**Tuning the effective hole mass of ScGe2SbS5 (single layer) by biaxial strain in its plane**

This study addressed the biaxial strain in its plane required for an effective hole mass of 0.653 mₑ in ScGe2SbS5 (single layer), within 0.008 mₑ. The effective hole mass was calculated with SCAN using VASP. The crystal structures had been relaxed with PBE before these calculations. Only the settings 0, +0.5, +1 and +1.5 % were available for the calculations.

We started at 0 % and obtained 0.543 mₑ. Since the opening run at an outermost setting fell short of the target, the search continued on the one remaining side, with +0.5 %, which yielded 0.590 mₑ. A linear estimate based on the last two runs gave about +1.17 %, and the next calculation was made at the nearest setting, +1 %. It gave 0.652 mₑ. The result was accordingly accepted as matching the target of 0.653 mₑ, and the search was stopped.